A search of crystals with the rock-salt structure that contain carbon for a given Fermi velocity

The Fermi velocity is to be calculated with r2SCAN in the unnamed code, one crystal at a time, until one of 8 crystals with the rock-salt structure that contain carbon is found with a value of 6.41 ×10⁵ m/s, within 0.20 ×10⁵ m/s. For each candidate, the table lists the mean nearest-neighbour distance obtained in earlier calculations.

```
candidate  mean nearest-neighbour distance (Å)
VC                                      2.0720
GeC                                     2.1717
NbC                                     2.2408
ScC                                     2.3390
PaC                                     2.5437
ThC                                     2.6815
SnC                                     2.3738
TaC                                     2.2310
```

In earlier results for crystals with the rock-salt structure that contain carbon, those with a larger mean nearest-neighbour distance mostly had a lower Fermi velocity. This trend is used to decide which candidate to try next.

We start with TaC. Its Fermi velocity comes out as 10.00 ×10⁵ m/s.

The value is too high. We move to a larger mean nearest-neighbour distance and take PaC (2.5437 Å), which gives 4.64 ×10⁵ m/s.

Assuming a linear relation through the last two results, the target corresponds to a mean nearest-neighbour distance of about 2.4404 Å. The remaining candidate closest to this is SnC, with a mean nearest-neighbour distance of 2.3738 Å, and it yields 6.54 ×10⁵ m/s.

This crystal is the one that was looked for, so the search ends here.